### Selecting from crystals that contain indium on the basis of band gap

Which of 15 crystals that contain indium has a band gap of 2.64 eV, within 0.06 eV? The band gap is calculated with PBE in PySCF for one candidate at a time. Structural relaxation preceded these calculations and was done with PBEsol.

The following table gives the known mean atomic mass of each candidate.

<table>
<tr><th>candidate</th><th>mean atomic mass (u)</th></tr>
<tr><td>GaInN2 (P3m1)</td><td>53</td></tr>
<tr><td>Ga2InSbAs2 (P3m1)</td><td>88</td></tr>
<tr><td>ScAl2In3N6 (P31m)</td><td>44</td></tr>
<tr><td>GaIn2P3 (P3m1)</td><td>65</td></tr>
<tr><td>InAlSb2 (P3m1)</td><td>96</td></tr>
<tr><td>InBi (zinc blende)</td><td>162</td></tr>
<tr><td>InCu2Au (P3m1)</td><td>110</td></tr>
<tr><td>AlIn2As3 (C222_1)</td><td>80</td></tr>
<tr><td>Sc3InN4 (I4/mmm)</td><td>38</td></tr>
<tr><td>In3As2P (P3m1)</td><td>88</td></tr>
<tr><td>AlIn2As3 (C222)</td><td>80</td></tr>
<tr><td>InH3O3 (P6_3/m)</td><td>24</td></tr>
<tr><td>In2S3 (Imm2)</td><td>65</td></tr>
<tr><td>ScInN2 (P3m1)</td><td>47</td></tr>
<tr><td>AlIn3N4 (P3m1)</td><td>53</td></tr>
</table>

For crystals that contain indium, earlier results indicate that the band gap is mostly smaller where the mean atomic mass is higher. The search uses this as a guide.

1. The first candidate is InCu2Au, and its band gap comes out as 0.00 eV.
2. The value falls short, so the choice falls on a lower mean atomic mass: Sc3InN4 (38 u) yields 0.57 eV.
3. Since the result is too low, the next candidate has a lower mean atomic mass. This is InH3O3, at 24 u, and it gives 2.67 eV.

The crystal thus meets the target within the tolerance, and the search ended.